Among 12 crystals of three elements, one with a degree of spin polarisation near the Fermi level of 29.72 %, within 3.00 %, is sought. Calculations use PBE in PySCF 2.15.1, one candidate per run. Crystal structures were relaxed beforehand with PBEsol. Mean atomic mass is already known for each candidate:

| candidate | structure | mean atomic mass (u) |
|---|---|---|
| LuYFe4 | F-43m | 81.2 |
| DyAuGe | P6_3mc | 144.0 |
| LaLuFe4 | F-43m | 89.5 |
| NbMnSi | P-62m | 58.6 |
| Fe2Ni3Pt3 | P4mm | 109.1 |
| FeCoPd2 | Heusler | 81.9 |
| CoNiSi | half-Heusler | 48.6 |
| CaRuO3 | cubic perovskite | 37.8 |
| RuPbO3 | cubic perovskite | 71.3 |
| NdAuSn | P6_3mc | 153.3 |
| NdAlAu | P6_3/mmc | 122.7 |
| ErNi4Au | F-43m | 99.8 |

Earlier results for crystals of three elements show that those with a higher mean atomic mass mostly have a higher degree of spin polarisation near the Fermi level. This guides the choice of the next candidate.

Starting with LaLuFe4, the calculated degree of spin polarisation near the Fermi level is 63.05 %.

The value is too high. NbMnSi, whose mean atomic mass is lower at 58.6 u, gives 28.81 %.

The target is met within the tolerance, and this crystal ends the search.